The aim is to find the strain along [010] under uniaxial stress at which TaNb3N4 (Pm) has a transverse strain of -0.165 % (tolerance 0.030 %). Calculations were run with PBE in the unnamed plane-wave code. The available settings are limited to -1, -0.5, +0.5 and +1 %.

The first run, at -0.5 %, gives 0.162 %. The value so far is too high. Since a crystal that is stretched in one direction usually shrinks across it, the next run used +1 %, which gave -0.352 %. The last two runs, joined by a straight line, point to about +0.45 %. Taking the nearest available setting, +0.5 %, gives -0.181 %. That lies close enough to -0.165 %, and the search stops after three runs.